For FeSi (P2_13), the biaxial strain in the (110) plane is sought at which the density comes to 6.65 g/cm³, with a tolerance of 0.02 g/cm³. The runs are N12 calculations performed in VASP. The available runs are restricted to -4.5, -3, -1.5 and 0 %, and no intermediate settings can be computed.

The first run, at 0 %, gives 6.41 g/cm³. The current value is too low. It is known that stretching a crystal usually lowers its density. The search therefore moves to -1.5 %, which yields 6.54 g/cm³. A straight line through the last two runs reaches the target at about -2.8 %. The nearest available setting, -3 %, gives 6.66 g/cm³. The target, 6.65 g/cm³, is thus reached within the tolerance after three runs.

The following table collects all runs described above, in chronological order.

| strain (%) | density (g/cm³) |
|---|---|
| 0 | 6.41 |
| -1.5 | 6.54 |
| -3 | 6.66 |